**ZnCdTe2 (P3m1): choice of biaxial strain in the (0001) plane for a target density**

Bond-order calculations in LAMMPS 22 Jul 2025 are used to find the biaxial strain in the (0001) plane that gives ZnCdTe2 (P3m1) a density of 6.10 g/cm³. A result within 0.02 g/cm³ counts as a match. No setting other than -3, -1.5, 0, +1.5 and +3 % is open for a run.

The search starts at 0 %. The result there is 5.86 g/cm³. The last result was too low. The choice of the next setting follows from the fact that stretching a crystal usually lowers its density. That setting is −1.5 %. It yields 5.97 g/cm³. A linear estimate from the last two runs puts the target near −3.3 %. The run is made at −3 %, the closest available setting. The result is 6.09 g/cm³. The search ends here, after three runs. The result is within the tolerance.